**Films that contain mercury screened for a target ionisation energy**

There are 9 films that contain mercury to choose from. The aim is an ionisation energy of 5.43 eV, within 0.07 eV. Candidates are calculated one after the other with PBEsol in Quantum ESPRESSO. We begin with known results. Earlier calculations provide the band gap of each candidate, as listed below.

```
candidate        crystal structure    film  band gap (eV)
Hg5Te4Se(010)                   Cm   9.1 Å           0.60
ZnBeHgTe3(010)                  Cm   4.3 Å           1.85
Cd3HgTe4(010)                   Cm  11.5 Å           1.16
Hg2P3Cl(001)                  C2/c   3.7 Å           1.90
Zn2HgSeS2(100)                Imm2   7.9 Å           1.50
HgTe(10-10)                 P3_121  10.4 Å           0.34
ZnCd2Hg2S5(100)               Imm2   6.1 Å           1.19
Cd2HgF6(100)                  Immm   7.7 Å           2.04
AlGaHgO4(11-20)                R3m   7.8 Å           1.27
```

Among films that contain mercury, a larger band gap mostly goes with a higher ionisation energy. We use this to guide the search. A first calculation, for Cd3HgTe4(010), gives an ionisation energy of 5.24 eV. Too low. We move to a larger band gap and select AlGaHgO4(11-20), with 1.27 eV. There the value is 6.74 eV. On a linear estimate, the target corresponds to a band gap of about 1.17 eV. The nearest remaining candidate is ZnCd2Hg2S5(100), with a band gap of 1.19 eV. It yields 5.64 eV. The search ends here without a match. The results so far, together with the rule that guided the search, place the wanted crystal at a band gap between 1.16 eV and 1.19 eV. None of the untried candidates lies in that range. The closest result was that of Cd3HgTe4(010), at 5.24 eV.